The search covers 9 crystals that contain boron. The goal is a density within 0.20 g/cm³ of 4.24 g/cm³, computed with PBE in VASP 6.6.1 for one candidate after another. The mean atomic mass of each candidate is known in advance and given below.

```
candidate         structure  mean atomic mass (u)
Li5B4                   R3m                   8.7
Sc3AuB             P6_3/mmc                  68.5
B7I                   Im-3m                  25.3
Ba2BCl               P4/mmm                  80.2
AlB2As3                Cmmm                  45.6
Hf2B                 P6/mmm                 122.6
B4As3N                I-42m                  35.3
B3As2                  R-3m                  36.5
LiBH3      cubic perovskite                   4.2
```

The choice follows a trend from earlier results for crystals that contain boron: where the mean atomic mass is higher, the density is mostly higher as well. The first candidate is LiBH3, with a density of 1.17 g/cm³. The result lies below the target. A crystal with a higher mean atomic mass comes next, B4As3N (35.3 u), and gives 5.07 g/cm³. Drawing a straight line through the last two points gives a mean atomic mass of about 28.7 u for the target. B7I, with 25.3 u, is the nearest remaining candidate and gives 4.30 g/cm³. This crystal is the one that was looked for, so the search ends after three runs.